# The band gap of crystals that contain gallium and the search for a specified value

This search examines 13 crystals that contain gallium for a band gap of 1.04 eV, with a tolerance of 0.08 eV. Each candidate is calculated individually with HSEsol, using VASP. The crystal structures used in these calculations had previously been relaxed with PBE.

Known values of the mean atomic mass are listed for each candidate in the table below.

```
candidate      structure  mean atomic mass (u)
Al5Ga3B2As10         R3m                 55.75
CaGa2P2         P6_3/mmc                 48.29
AlGaInB3P3N3          P3                 31.57
GaInP2              P3m1                 61.62
ScAlGa2O6             R3                 30.74
Y3GaN4              P3m1                 49.06
Ga7Sb3P4              R3                 69.80
Al2GaInSb4         P-4m2                 90.69
Al2GaAs3           P-3m1                 58.08
GaCuS2             I-42d                 49.35
Na2LiGa3Se3S3       P31c                 49.60
Cs2GaAgBr6         Fm-3m                 92.28
GaInBiAs            P3m1                117.11
```

Among crystals that contain gallium, a higher mean atomic mass has in earlier results mostly gone with a smaller band gap, and the selection is guided accordingly.

The search begins with Ga7Sb3P4, which gives 1.39 eV.

Since the result is too high, the search moves to a higher mean atomic mass. The candidate Al2GaInSb4, whose mean atomic mass is 90.69 u, gives 1.00 eV.

It is thus the crystal that was sought, and the search ends here.